Using PBEsol in VASP 6.6.1, we calculate the longitudinal speed of sound of 11 crystals of space group Pmmm that contain nitrogen one after the other until one reaches 7.626 km/s within 0.100 km/s. The following table gives, for every candidate, the mean nearest-neighbour distance known from earlier calculations.

| candidate | mean nearest-neighbour distance (Å) |
|---|---|
| YSc3In2N6 | 2.28 |
| Sc3AlN4 | 2.16 |
| Sc2AlInN4 | 2.15 |
| YSc2GaN4 | 2.20 |
| Sc2AlGaN4 | 2.15 |
| Li5MoAsPN | 2.17 |
| ZrHfTi2N4 | 2.18 |
| YScInN3 | 2.30 |
| Y2InN3 | 2.39 |
| YSc2AlN4 | 2.17 |
| Y3ScIn2N6 | 2.35 |

The choice of the next candidate follows a trend seen in earlier results for crystals of space group Pmmm that contain nitrogen: a larger mean nearest-neighbour distance mostly comes with a lower longitudinal speed of sound. The search starts with YScInN3. Its longitudinal speed of sound is 7.287 km/s. The value lies below the target. We therefore choose YSc3In2N6, with a smaller mean nearest-neighbour distance of 2.28 Å, and obtain 7.604 km/s. This is the crystal the search looks for, and the search ends after two runs.